Using r2SCAN in the unnamed plane-wave code, candidates from 15 crystals of space group I-42m are calculated in turn to find a mean nearest-neighbour distance of 2.69 Å, within 0.03 Å.

The table gives the mean atomic mass of each candidate, known in advance.

```
candidate	mean atomic mass (u)
KZr2BiO6	52.7
Cr3P	46.7
CaBe3O4	16.4
GaTlCu2S4	66.2
ZnAu2SnTe4	136.1
Ga4SbAsP2	67.2
Hf3TiO8	59.3
LaLuY2O6	58.8
CdAg2GeSe4	89.6
Zr2HfTiSe8	86.7
Cu2HgSiSe4	84.0
Zr3HfSe8	90.3
Li2CdGeSe4	64.4
GaCd2CuS4	60.8
Cu2HgGeTe4	113.8
```

The choice follows earlier results for crystals of space group I-42m: those with a higher mean atomic mass mostly have a larger mean nearest-neighbour distance as well.

The search begins with Cu2HgSiSe4, whose mean nearest-neighbour distance is 2.38 Å. That is below the target, so the next candidate should have a higher mean atomic mass: Cu2HgGeTe4, whose mean atomic mass is 113.8 u. It gives 2.61 Å. The last two results give a linear estimate of about 124.2 u for the mean atomic mass. Among the remaining crystals ZnAu2SnTe4 is closest, at 136.1 u. It gives 2.71 Å. Close enough to 2.69 Å, so this crystal is the one looked for.